# A search through crystals that contain sulfur for a wanted value of minimum direct gap

Problem: among 13 crystals that contain sulfur, find one with a minimum direct gap within 0.1 eV of 3.2 eV. Method: HSEsol, in the unnamed plane-wave code, calculating one candidate after another. Before these calculations, the structures were relaxed with a different method, PBEsol. We already know the mean atomic mass of all candidates:

| candidate | mean atomic mass (u) |
|---|---|
| CdPbSeS (Pmm2) | 108 |
| Li3VS4 (P-43m) | 25 |
| Li2H6SeSO10 (P1) | 15 |
| Mg2Zn3S5 (R3m) | 41 |
| Ag5BiS4Cl2 (Amm2) | 79 |
| Ag5PS4Cl2 (Amm2) | 64 |
| Zn3HgTeS3 (Cm) | 78 |
| Cu6Hg3As4S12 (R3) | 67 |
| MgCdSeS (Pmm2) | 62 |
| Mg3Zn2S5 (I4/mmm) | 36 |
| Pb5TeSeS3 (R3m) | 134 |
| In2CdS4 (spinel) | 67 |
| HgSO4 (Pmn2_1) | 49 |

For crystals that contain sulfur, earlier results suggest that the minimum direct gap tends to be smaller when the mean atomic mass is higher. We let this guide the search.

Our first choice is Pb5TeSeS3, which gives 0.7 eV. The result is below the target. The next candidate should have a lower mean atomic mass, so we take Ag5BiS4Cl2 (79 u) and obtain 0.6 eV. This goes against our rule of thumb: Ag5BiS4Cl2 lies further from the target. Clearly the mean atomic mass does not decide everything, and the search goes on. We are below the target, so we move to Li3VS4, with a lower mean atomic mass of 25 u. Its result is 3.2 eV. We have found the crystal we were looking for, which ends the search.